# Selection by band gap from films that contain gallium

The search covers 14 films that contain gallium. Band gap is calculated successively with r2SCAN in VASP until a value within 0.10 eV of 0.77 eV is found. Values of the mean nearest-neighbour distance, known from earlier calculations, are:

| candidate | crystal structure | film | mean nearest-neighbour distance (Å) |
|---|---|---|---|
| GaInAsN(11-20) | R3m | 5.4 Å | 2.14 |
| GaIn2Te3(100) | C2/m | 6.4 Å | 2.91 |
| AlGa2As3(010) | Cmc2_1 | 6.9 Å | 2.40 |
| GaSb(10-10) | wurtzite | 3.7 Å | 2.62 |
| MgScGaO4(11-20) | R3m | 6.6 Å | 1.93 |
| Ga3Sb2As(100) | I-4m2 | 8.5 Å | 2.55 |
| GaInTe2(11-20) | R-3m | 6.4 Å | 2.81 |
| Sc5GaN6(010) | C2/m | 9.4 Å | 2.08 |
| Al3GaInP5(11-20) | R3m | 3.9 Å | 2.30 |
| AlGa4Sb5(100) | Imm2 | 4.4 Å | 2.61 |
| TiGaNi(10-10) | P-62m | 17.4 Å | 2.47 |
| Al2GaSb3(010) | Imm2 | 13.1 Å | 2.66 |
| GaCuSe2(110) | I-42d | 7.9 Å | 2.36 |
| GaAu(100) | Pnma | 12.1 Å | 2.60 |

The choice of the next candidate follows a trend seen in earlier results for films that contain gallium: a larger mean nearest-neighbour distance mostly comes with a smaller band gap.

The first candidate is GaSb(10-10). Its band gap is 1.46 eV. This is too high, so a crystal with a larger mean nearest-neighbour distance is next: GaInTe2(11-20), with 2.81 Å. It gives 0.00 eV. A straight line through the last two results puts the target at a mean nearest-neighbour distance of about 2.71 Å. Of the candidates left, Al2GaSb3(010) comes nearest, at 2.66 Å, and it gives 0.82 eV. This crystal fits the search, which ends after three runs.